Question: at which biaxial strain in the (0001) plane does the minimum direct gap of Bi2Te3 (R-3m) reach 0.30 eV, within 0.01 eV? We answer this with LDA calculations in FLEUR MaX-R8.1. All calculations start from structures relaxed with PBE+D3(BJ). Runs are only possible at -2.25, -1.5, -0.75 and 0 %.

The search begins at 0 %, with a result of 0.17 eV.

The opening run used one end of the settings. Its value is below what we want. Only the settings on one side can help now. With −0.75 %, the result is 0.21 eV.

The last two runs suggest, by a straight line, a setting of about −2.44 %. The closest we can use is −2.25 %. It gives 0.30 eV.

This matches 0.30 eV within the tolerance. No further runs are needed.